Tuning the strain normal to the plane of Zr4HfNbN6 (Cm) by biaxial strain in the (001) plane

To find the biaxial strain in the (001) plane that gives Zr4HfNbN6 (Cm) a strain normal to the plane of 1.79 % (within 0.20 %), we ran a series of PET-MAD-S 1.6 calculations in UPET 0.3.1. For this question, the choice is limited to -3, -1.5, +1.5 and +3 %, since those are the only settings at which runs are possible.

Run 1 is at -1.5 % and yields 0.86 %. The current value is too low, and a crystal that is stretched in a plane usually gets thinner across it. This points to -3 % as the next setting. The run gives 1.76 %. This is acceptably close to the target of 1.79 %, so the search is complete.